We search 10 crystals that contain lead for one with a longitudinal speed of sound of 2.96 km/s, within 0.10 km/s. One candidate at a time is calculated with SevenNet-0 in SevenNet.

Before choosing, we collect what is already known. Earlier calculations provide the volume per atom for each candidate:

```json
[
  {"candidate": "MnPbSe2", "structure": "I4_1/amd", "volume per atom (Å³)": 24.74},
  {"candidate": "ScAlSnPbO6", "structure": "R3", "volume per atom (Å³)": 12.37},
  {"candidate": "BaPbF6", "structure": "R-3m", "volume per atom (Å³)": 16.67},
  {"candidate": "Ca3PbF8", "structure": "Pm-3m", "volume per atom (Å³)": 14.86},
  {"candidate": "Ba2Zr3PbO9", "structure": "P4/mmm", "volume per atom (Å³)": 15.24},
  {"candidate": "Sn2PbTe2Se", "structure": "P3m1", "volume per atom (Å³)": 32.02},
  {"candidate": "ZnCu2PbS4", "structure": "I-42m", "volume per atom (Å³)": 21.24},
  {"candidate": "Ca2SnPbO6", "structure": "P4/mmm", "volume per atom (Å³)": 14.33},
  {"candidate": "SrHf2PbO6", "structure": "P4/mmm", "volume per atom (Å³)": 14.27},
  {"candidate": "SnPb3Se4", "structure": "P4/mmm", "volume per atom (Å³)": 29.53}
]
```

For crystals that contain lead, earlier results give a useful rule: when the volume per atom is larger, the longitudinal speed of sound is mostly lower. The choice below follows this rule.

The first calculation is for Ba2Zr3PbO9 and gives 6.30 km/s. Too high. Following the rule of thumb, we pick Sn2PbTe2Se, with a larger volume per atom of 32.02 Å³. The result is 2.89 km/s. The value is within the tolerance. This crystal is therefore the one sought, and the search ends after two runs.